Search for a target elastic constant C33 among crystals of space group R3

The question was which of 10 crystals of space group R3 had an elastic constant C33 of 183.57 GPa, within 6.00 GPa. I calculated the elastic constant C33 for one candidate at a time with MACE-MPA-0 in MACE. Values of mean nearest-neighbour distance for all candidates were available from earlier calculations, as follows:

```
candidate        mean nearest-neighbour distance (Å)
LiTaNbAgO6                                     1.991
ZnCd5Se4S2                                     2.544
ScFeBi2O6                                      2.095
KLi2Ta2Nb2AgO12                                1.997
ZnSnBi2O6                                      2.107
ZnGeBi2O6                                      2.027
ZnPbBi2O6                                      2.157
Mg2Zn2Ge3SnO12                                 1.950
RbLiBi2O6                                      2.186
Al3GaO6                                        1.884
```

Among crystals of space group R3, earlier results showed mean nearest-neighbour distance and elastic constant C33 mostly moving in opposite directions: a larger mean nearest-neighbour distance usually meant a lower elastic constant C33. This guided the choice.

The first candidate was ZnSnBi2O6, and its elastic constant C33 came out as 106.61 GPa.

The result fell short, so the next pick was Mg2Zn2Ge3SnO12, which has a smaller mean nearest-neighbour distance (1.950 Å). That gave 238.53 GPa.

A straight line through the last two results put the target at a mean nearest-neighbour distance of about 2.015 Å. Of the crystals left, ZnGeBi2O6 came nearest (2.027 Å), and it gave 115.90 GPa.

Joining the last two results with a straight line gave about 1.985 Å for the mean nearest-neighbour distance needed. I picked LiTaNbAgO6 (1.991 Å), the nearest one left, and got 179.49 GPa.

That was within the tolerance of the target, so this crystal was the one I was looking for.